At which biaxial strain in the (001) plane does the maximum zone-centre phonon frequency without LO shift of SiO2 (rutile) come to 895.2 cm⁻¹, within 2.0 cm⁻¹? This question is answered here with PET-OMat-S+D3(BJ) calculations in UPET. Only the settings 0, +0.8, +1.6 and +2.4 % were available for the runs.

A first run was made at 0 % and gave 920.9 cm⁻¹. Run one used an end setting and came out too high. That leaves settings on one side only. Next is +0.8 %, which gives 907.7 cm⁻¹.

From a linear estimate based on the last two runs, the target should be reached at about +1.56 %. Running at the nearest available setting, +1.6 %, gives 895.3 cm⁻¹. This meets the target of 895.2 cm⁻¹ within the tolerance, which brought the search to an end.